Among 10 films that contain silicon, one with an electron affinity of 3.639 eV, within 0.060 eV, was sought. Candidates were calculated one after another with PBEsol in VASP 6.6.1.

Values of band gap for all candidates were available from earlier calculations and are tabulated below.

\begin{tabular}{lrrr}
\hline
candidate & crystal structure & film & band gap (eV) \\
\hline
Mg2TiSiO6(100) & – & 10 Å, Ti at the surface & 3.02 \\
AlSiP3(001) & Pnma & 9.1 Å & 0.24 \\
CaAl2Si2(11-20) & P-3m1 & 4.1 Å & 0.70 \\
SiGe(100) & Pmma & 9.8 Å, H-capped & 0.99 \\
NaScSi2O6(001) & C2/c & 7.7 Å & 1.91 \\
CdSiTeC(11-20) & R3m & 7.8 Å & 0.74 \\
Zn5Si5C5S3O2(11-20) & – & 8 Å, O at the surface & 0.49 \\
Si4GeSn(010) & Imm2 & 8.0 Å, H-capped & 0.78 \\
MgSiN2(11-20) & P3m1 & 10.8 Å & 1.64 \\
ZrSiO4(100) & I-4m2 & 7.4 Å & 3.19 \\
\hline
\end{tabular}

The search drew on earlier results for films that contain silicon, in which a larger band gap mostly coincided with a smaller electron affinity.

1. The first calculation, for SiGe(100), returned 3.511 eV.
2. Below target, so the search moved to a smaller band gap: Si4GeSn(010) (0.78 eV) gave 3.674 eV.

This crystal met the target, so the search stopped here.